KLiTe (P4/nmm): setting the lattice parameter a by varying the pressure

For KLiTe (P4/nmm), the pressure is sought at which the lattice parameter a comes to 4.6344 Å (within 0.0100 Å). Calculations with PET-OMat-S in UPET were used for this. Only a fixed set of settings can be used for the runs, namely 0, 1, 2 and 4 GPa.

At 0 GPa, a value of 4.8510 Å is obtained.

The value so far is too high. Since pressure usually shortens the lattice parameters, the next run uses 2 GPa, which gives 4.7241 Å.

A linear estimate from the last two runs puts the target at about 3.4 GPa. The closest setting available, 4 GPa, was used and gives 4.6305 Å.

With this, the tolerance is satisfied and the search was stopped.